# Search over biaxial strain in the (0001) plane for a set strain normal to the plane in K3BrCl2 (P-3m1)

Calculations with PBE, run in GPAW, are used to find the biaxial strain in the (0001) plane at which K3BrCl2 (P-3m1) has a strain normal to the plane of 2.23 % to within 0.40 %. Only the following settings can be calculated: -2, -1, +1 and +2 %.

The first run, at +2 %, gives -2.88 %.

Because a crystal that is stretched in a plane usually gets thinner across it, a value that is too low points towards +1 %. That setting yields -1.57 %.

A linear estimate from the last two runs puts the target near -1.9 %. The closest setting available, -2 %, gives 5.77 %.

The straight line through the two most recent runs meets the target at about -0.6 %. At -1 %, the nearest setting, the result is 2.43 %.

That is close enough to 2.23 %, and the search finishes here.